### Finding the biaxial strain in the (001) plane that gives AlGa4P5 (Imm2) a chosen mean nearest-neighbour distance

At which biaxial strain in the (001) plane does AlGa4P5 (Imm2) reach a mean nearest-neighbour distance of 2.3776 Å, within 0.0020 Å? We determine this by PBE calculations with VASP. In this protocol, the allowed settings are fixed to -3.6, -2.4, -1.2 and 0 %. Intermediate settings cannot be run.

The starting point is 0 %, with a result of 2.3815 Å.

Known from physics: stretching a crystal usually moves its atoms apart. With the current value too high, the search moves to -2.4 % and obtains 2.3607 Å.

Since the results at -2.4 % and 0 % bracket the target, the next run is at -1.2 %, in between. Result: 2.3711 Å.

Since -1.2 % and 0 % are adjacent settings and their results lie on opposite sides of the target of 2.3776 Å, the search cannot go further. Neither is close enough. Of the two, 0 % comes nearer, giving 2.3815 Å. Drawing a straight line between the two results, the target would lie at about -0.4 %.